## Selecting a crystal from antimony-doped crystals by its change in volume per atom

The task is to find, among 16 antimony-doped crystals, one with a change in volume per atom of 1.6 % to within 0.2 %. I run PBEsol in the unnamed plane-wave code for one candidate after another.

Earlier calculations provide the distance to the site's neighbours for all candidates, as follows.

| candidate | crystal structure | defect | mean distance to neighbours (Å) |
|---|---|---|---|
| HfSi2 | Cmcm | Sb-doped, cell of 30 atoms | 2.782 |
| TiSiC2 | R3m | Sb-doped, cell of 28 atoms | 2.123 |
| AlAgHg2S4 | I-42m | Sb-doped, cell of 32 atoms | 2.660 |
| In7Te10 | R32 | Sb-doped, cell of 34 atoms | 2.820 |
| Ta2NbN3 | P-62c | Sb-doped, cell of 36 atoms | 2.316 |
| Si2GeC | P3m1 | Sb-doped, cell of 36 atoms | 2.472 |
| Bi | R-3m | Sb-doped, cell of 32 atoms | 3.228 |
| ScNbGe2O8 | I-4 | Sb-doped, cell of 24 atoms | 2.067 |
| SiGeSn2O8 | Imm2 | Sb-doped, cell of 48 atoms | 2.010 |
| Sc2BiP | P6_3/mmc | Sb-doped, cell of 32 atoms | 2.974 |
| Si3Ge3N8 | P-6 | Sb-doped, cell of 28 atoms | 2.038 |
| SiSn | R3m | Sb-doped, cell of 32 atoms | 2.804 |
| SnP | rock salt | Sb-doped, cell of 32 atoms | 2.760 |
| YScPt2Bi2 | P-4m2 | Sb-doped, cell of 24 atoms | 2.731 |
| ZnAg2SnS4 | Pmn2_1 | Sb-doped, cell of 32 atoms | 2.683 |
| Zn3HgS4 | Pm | Sb-doped, +2% biaxial strain in the (010) plane, cell of 32 atoms | 2.572 |

For antimony-doped crystals, earlier results link a larger distance to the site's neighbours to a lower value of change in volume per atom in most cases. I pick candidates with this in mind.

1. The search begins with Sb-doped Sc2BiP. Its change in volume per atom is -0.4 %.
2. That is too low, so I take a crystal with a smaller distance to the site's neighbours next: Sb-doped Zn3HgS4, whose distance to the site's neighbours is 2.572 Å. It gives 0.8 %.
3. A straight line through the last two results puts the target at a distance to the site's neighbours of about 2.304 Å. Of the candidates left, Sb-doped Ta2NbN3 comes nearest, with 2.316 Å, and it gives 2.3 %.
4. The straight line through the last two results crosses the target at a distance to the site's neighbours near 2.435 Å. The nearest candidate still open is Sb-doped Si2GeC, with 2.472 Å, and its result is 1.6 %.

This is the crystal I was looking for, so the search ends here.